Goal: find one of 11 crystals that contain nitrogen with a density of 11.5 g/cm³, within 0.3 g/cm³. Candidates are calculated one by one with PBE in VASP 6.6.1. Candidates and their known mean atomic mass:

| candidate | structure | mean atomic mass (u) |
|---|---|---|
| Ga3Sb3As2N4 | Cm | 65 |
| Mn6Hg2CN | P4/mmm | 76 |
| Al6Sb2P3N | P3m1 | 43 |
| AlGa2N3 | P3m1 | 35 |
| Al2Ga2PN3 | P3m1 | 33 |
| Sc2GaInN4 | C2 | 41 |
| Ta2W2C3N | Fmm2 | 97 |
| Sc4AlN5 | C2/m | 28 |
| VWN2 | Pmma | 66 |
| Ga3InN4 | P-6m2 | 48 |
| ScAlGa2N4 | P4mm | 33 |

Among crystals that contain nitrogen, a higher mean atomic mass mostly goes with a higher density. Earlier results show this, and the search uses it.

First we calculate AlGa2N3. The density is 5.1 g/cm³. Below the target, so we move to a higher mean atomic mass. VWN2 has 66 u and gives 11.5 g/cm³. This is the one that was looked for. The search stops after two runs.